Among 10 crystals that contain barium, I searched for one with an effective electron mass of 0.389 mₑ, to within 0.010 mₑ, calculating candidates one by one with PBE+D3(BJ) in GPAW 26.7.0. The minimum direct gap of each candidate is known from earlier calculations:

```
candidate  structure  minimum direct gap (eV)
BaMg2As2       P-3m1                      1.5
BaPbF4        P4/nmm                      4.1
BaGeCO          P3m1                      1.1
BaZrI2O2        P4mm                      1.8
BaMg2P2        P-3m1                      1.7
Ba2H3NO6       P-62m                      2.8
BaSnF4        P4/nmm                      3.5
Ba2SnPbF8       P4mm                      3.4
BaS        rock salt                      2.3
BaLiTeF       P4/nmm                      2.6
```

Earlier results for crystals that contain barium show that those with a larger minimum direct gap mostly have a larger effective electron mass. I use this to guide the choice. The first run, on BaS, gives 0.425 mₑ. To bring the value down I go to a smaller minimum direct gap: BaZrI2O2 at 1.8 eV gives 0.675 mₑ. The rule of thumb fails for BaZrI2O2: the result moved away from the target. Clearly the minimum direct gap is not all that matters. I keep searching. To bring the value down I go to a smaller minimum direct gap: BaMg2As2 at 1.5 eV gives 0.362 mₑ. Drawing a straight line through the two most recent results, the target corresponds to a minimum direct gap of roughly 1.5 eV. Of the candidates left, BaMg2P2 (1.7 eV) is nearest, and its result is 0.388 mₑ. So this is the one, found after four runs.